Target: a Fermi velocity of 1.21 ×10⁵ m/s (tolerance 0.10 ×10⁵ m/s) among 9 crystals of space group P3m1. I run PBEsol in GPAW on one candidate after another. I did not relax the structures with the method used for these numbers. They were relaxed with PBE first. The candidates with their known mean atomic mass:

```
candidate  mean atomic mass (u)
BeNiO2                       25
CuSbSe2                      86
TiWN2                        65
GeSn2Pb                     129
AlNiCu                       50
FeCuSe2                      69
TaWMo                       154
TiSiSnC                      52
CoCuPt                      106
```

Among crystals of space group P3m1, a higher mean atomic mass has mostly gone with a higher Fermi velocity in earlier results, so I let the mean atomic mass guide my choice.

Run 1 is GeSn2Pb, giving 4.08 ×10⁵ m/s. The result is too high. Next is AlNiCu, with a mean atomic mass of 50 u, which is lower. It gives 4.76 ×10⁵ m/s. The result for AlNiCu moved away from the target, against the rule of thumb, so mean atomic mass is not all that counts. I carry on. Since the value is too high, I pick BeNiO2, whose mean atomic mass is lower at 25 u. Result: 1.16 ×10⁵ m/s. This crystal meets the target of 1.21 ×10⁵ m/s, and the search is over.